Which of 8 crystals that contain caesium has an elastic constant C12 of 22.41 GPa, within 1.00 GPa? I calculate the elastic constant C12 candidate by candidate with LDA in the unnamed code. The table below lists the mean nearest-neighbour distance of each candidate, taken from earlier calculations.

```
candidate  structure  mean nearest-neighbour distance (Å)
Cs3TaO8        I-42m                                1.863
Cs2GeI5Br       I4mm                                2.934
Cs2PdC2        P-3m1                                2.178
Cs2TaNbO6     P4/mmm                                2.198
Cs2RbTaS8      I-42m                                2.395
CsRb2TaO8      I-42m                                1.845
Cs2TiI5Br       I4mm                                2.916
Cs2RbTaO8      I-42m                                1.848
```

For crystals that contain caesium, earlier results show the mean nearest-neighbour distance and the elastic constant C12 mostly moving in opposite directions: a larger mean nearest-neighbour distance, a lower elastic constant C12. I choose the candidates with this in mind.

I start with CsRb2TaO8. Its elastic constant C12 comes out as 40.99 GPa.

Too high. The next candidate has a larger mean nearest-neighbour distance: Cs2PdC2 (2.178 Å). The result is 22.66 GPa.

This is the crystal sought. The search is complete.